The question here is which of 11 crystals of three elements has a maximum zone-centre phonon frequency without LO shift of 388.57 cm⁻¹, within 30.00 cm⁻¹. The maximum zone-centre phonon frequency without LO shift was calculated with PET-OMAD-S in UPET, for one candidate at a time.

For all candidates, the mean atomic mass is already known. The values are given in the following table.

```
candidate  structure  mean atomic mass (u)
Al2GaN3         P3m1                 27.62
Mg2ZnSi2        P2/c                 34.03
Zn2TeSe         P3m1                 84.33
Li2CuS2        P-4m2                 28.31
Ga4SbAs3        P3m1                 78.18
RbMgBi        P4/nmm                106.25
WMoO6         P6/mmm                 46.97
NbIr6Mo        P-6m2                167.77
Ga3Sb2As       I-4m2                 87.94
Si2P2O        Cmc2_1                 26.82
Sr2ZrO4       I4/mmm                 47.21
```

The choice is guided by earlier results for crystals of three elements: those with a higher mean atomic mass mostly have a lower maximum zone-centre phonon frequency without LO shift.

1. The first candidate is Li2CuS2, whose maximum zone-centre phonon frequency without LO shift comes out as 465.32 cm⁻¹.
2. The value lies above the target. A crystal with a higher mean atomic mass is therefore next: Mg2ZnSi2, whose mean atomic mass is 34.03 u. It gives 388.63 cm⁻¹.

The value for Mg2ZnSi2, 388.63 cm⁻¹, lies within the tolerance of the target, so the search stops here after two runs.